## Finding the strain along [010] under uniaxial stress that gives ScAlGaInO6 (Cm) a chosen density

To find where the density of ScAlGaInO6 (Cm) equals 4.94 g/cm³ within 0.01 g/cm³, we vary the strain along [010] under uniaxial stress and calculate each setting with PET-OMat-S in UPET. We compute this quantity only at -1.5, 0, +1.5 and +3 %.

The first run, at 0 %, gives 4.98 g/cm³. With the current value too high, we turn to +1.5 %, because stretching a crystal usually lowers its density. This run yields 4.94 g/cm³. The result meets the tolerance, and no further runs are needed.